### Finding the pressure that gives LuNiSb (half-Heusler) a chosen lattice parameter a

At which pressure does the lattice parameter a of LuNiSb (half-Heusler) reach 6.149 Å, within 0.007 Å? Calculations with r2SCAN in GPAW answer this. Calculations are available only at the following settings: 0, 2, 4 and 8 GPa.

At 0 GPa, the first calculation gives 6.221 Å. The value so far is too high. Since pressure usually shortens the lattice parameters, the next setting should lie on the side this indicates, so we try 4 GPa. It gives 6.150 Å. The result lies within the tolerance, so no further runs are needed.